Goal: find the pressure that gives TaAs (CsCl type) a density of 13.14 g/cm³, to within 0.04 g/cm³. Each run is a PBE calculation in the unnamed plane-wave code. The available settings are -2, -1, 0, 0.3, 0.7, 1.5, 3, 5, 7.5 and 10 GPa. No other settings can be run.

First run: 0 GPa, giving 12.79 g/cm³.

The current value is too low, and pressure raises the density. We therefore try 1.5 GPa and get 12.90 g/cm³.

From the last two runs, a straight line hits the target at roughly 4.77 GPa. At 5 GPa, the closest setting, the result is 13.13 g/cm³.

This is within the tolerance, so the search ends.

The runs appear below in the order in which they were done.

\begin{tabular}{lr}
\hline
pressure (GPa) & density (g/cm³) \\
\hline
0 & 12.79 \\
1.5 & 12.90 \\
5 & 13.13 \\
\hline
\end{tabular}